The volume per atom of SnC (zinc blende) is to be brought to 15.80 Å³, within 0.01 Å³, by choosing the strain along [110] under uniaxial stress. Each run is a PBEsol calculation in Quantum ESPRESSO. Only -1.6, -0.8, 0, +0.8 and +1.6 % may be used as settings for the runs.

At 0 % the result is 15.93 Å³. At present the value is too high. It is known that stretching a crystal usually gives it more volume, so the search moves to -0.8 %. This gives 15.88 Å³. Linearly, the target would lie at about -2.08 %. The closest setting available is -1.6 %. It gives 15.80 Å³. The target of 15.80 Å³ is met at -1.6 % (15.80 Å³), after three runs.

The table below lists every run described above, in the order in which it was carried out.

| strain (%) | volume per atom (Å³) |
|---|---|
| 0 | 15.93 |
| -0.8 | 15.88 |
| -1.6 | 15.80 |